Which of these 14 crystals of space group Pmm2 has a mean nearest-neighbour distance of 2.6629 Å, to within 0.0300 Å? We find out by calculating candidates one after another with PET-OMat-S in UPET 0.3.1. Here is the known mean atomic mass for every candidate.

```json
[
  {"candidate": "Sr2TaBiO6", "mean atomic mass (u)": 66.12},
  {"candidate": "Zr2Hf4AlGa", "mean atomic mass (u)": 124.14},
  {"candidate": "ZnCdFeNi", "mean atomic mass (u)": 73.08},
  {"candidate": "Ti2Ni3PdSi2", "mean atomic mass (u)": 54.30},
  {"candidate": "Sc2HfNbAg4", "mean atomic mass (u)": 99.10},
  {"candidate": "CoNi6Pt", "mean atomic mass (u)": 75.77},
  {"candidate": "ZnIn2SnP4", "mean atomic mass (u)": 67.20},
  {"candidate": "NbCo2Ni", "mean atomic mass (u)": 67.37},
  {"candidate": "CoCu2RhIr2", "mean atomic mass (u)": 112.23},
  {"candidate": "Si5Ge6Sn", "mean atomic mass (u)": 57.91},
  {"candidate": "NiRu", "mean atomic mass (u)": 79.88},
  {"candidate": "FeCoNi", "mean atomic mass (u)": 57.82},
  {"candidate": "MgTi2PbO6", "mean atomic mass (u)": 42.32},
  {"candidate": "HfTaNb2N4", "mean atomic mass (u)": 75.16}
]
```

Earlier work on crystals of space group Pmm2 gives a useful rule of thumb: higher mean atomic mass, mostly larger mean nearest-neighbour distance. That is what steers the next pick.

Starting with NiRu, we get a mean nearest-neighbour distance of 2.5253 Å.

That is too low, so we move to a crystal with a higher mean atomic mass: CoCu2RhIr2, at 112.23 u. It gives 2.5775 Å.

Too low. Next is Zr2Hf4AlGa, whose mean atomic mass is higher at 124.14 u, and it gives 3.0283 Å.

That wraps up the search. Going by the results so far and the rule we used to guide it, the crystal we want should have a mean atomic mass between 112.23 u and 124.14 u, but none of the untried candidates falls in that range. The closest result was CoCu2RhIr2's, at 2.5775 Å.